Calculations with PBE, run in VASP 6.6.1, are used to find the pressure that brings the volume per atom of Au4SnSb (R3) to 20.19 Å³, allowing 0.07 Å³ either way. Only certain settings are open to the calculations here, namely 0, 2, 4, 6 and 8 GPa.

The first run, at 6 GPa, gives 20.03 Å³. At this point the value is too low. It is well established that pressure lowers the volume per atom, so 2 GPa is the sensible next step. It gives 20.76 Å³. Because the target falls between the results for 2 GPa and 6 GPa, the next setting is 4 GPa, which lies between them. It gives 20.38 Å³. The search ends without a match. The target of 20.19 Å³ lies between the results for 4 GPa and 6 GPa, which are neighbouring settings, but neither comes within the tolerance. The closer of the two is 6 GPa, at 20.03 Å³, and a straight line between the two results would reach the target at about 5.1 GPa.